## Matching a wanted mean nearest-neighbour distance within crystals that contain iron

Among 10 crystals that contain iron, one with a mean nearest-neighbour distance of 2.38 Å, within 0.01 Å, is sought. Calculations use MACE-MPA-0 in MACE 0.3.16, for one candidate at a time. We already know the mean atomic mass of every candidate. The values are listed here.

<table>
<tr><th>candidate</th><th>structure</th><th>mean atomic mass (u)</th></tr>
<tr><td>YFe3</td><td>R-3m</td><td>64</td></tr>
<tr><td>Fe3NiPt3Ir</td><td>P2/m</td><td>125</td></tr>
<tr><td>Fe5Pt2Ru</td><td>Cmmm</td><td>96</td></tr>
<tr><td>Fe2Pd</td><td>C2/c</td><td>73</td></tr>
<tr><td>MnFe3</td><td>Fm-3m</td><td>56</td></tr>
<tr><td>Al2FeB6</td><td>C2/m</td><td>19</td></tr>
<tr><td>FeCo2Pt</td><td>Pmm2</td><td>92</td></tr>
<tr><td>Fe2NiIr</td><td>P3m1</td><td>91</td></tr>
<tr><td>MnFe4CoNi2</td><td>P4/mmm</td><td>57</td></tr>
<tr><td>FeCuSe2</td><td>P3m1</td><td>69</td></tr>
</table>

The choice follows a trend seen in earlier results for crystals that contain iron. Those with a higher mean atomic mass mostly have a larger mean nearest-neighbour distance. First comes Fe2NiIr. Its result is 2.58 Å. The value exceeds the target. A lower mean atomic mass is called for. FeCuSe2 has 69 u and gives 2.39 Å. This is the crystal that was looked for. The search took two runs.